The task: find the pressure at which ZnNiCu2 (P4/mmm) has a basal-plane Drude plasma energy of 6.570 eV, to within 0.007 eV. We compute with PBEsol in VASP. Runs are possible at 0, 1.5, 3, 4.5 and 6 GPa, and at no other setting.

We start at 0 GPa and obtain 6.488 eV. We start at the end of the available settings, and the value comes out too low. The remaining settings all lie on one side, so we take 1.5 GPa next and find 6.531 eV. Through the last two results, a straight line hits the target near 2.9 GPa. At 3 GPa, the nearest setting we can use, we get 6.566 eV. This matches the target 6.570 eV within the tolerance, so no further run is needed. The search uses three runs.